For SnSb2Te4 (single layer), the biaxial strain in its plane is sought that gives a film height of 10.83 Å, with a tolerance of 0.02 Å. All runs use PBE in the unnamed code. No setting other than -1.5, 0, +1.5 and +3 % can be used in the runs.

An initial run at 0 % returns 11.13 Å. This is too high. As the direction is not yet known, a second run is made at +1.5 %, giving 10.98 Å. A straight line through the last two runs reaches the target at about +3.0 %. The nearest available setting is +3 %, which gives 10.82 Å. With this result inside the tolerance, the search is concluded.